At which strain along [100] under uniaxial stress does the volume per atom of Co3Cu3Sn2 (Pmm2) reach 12.94 Å³, within 0.01 Å³? I answer this with PBEsol calculations in VASP 6.6.1. The settings I can compute are limited to -2.4, -1.2, 0, +1.2 and +2.4 %.

I start at +1.2 % and obtain 13.00 Å³.

So far the result is too high. Because stretching a crystal usually gives it more volume, the next run used 0 %. It gives 12.94 Å³. That is within the tolerance, so the search ends here.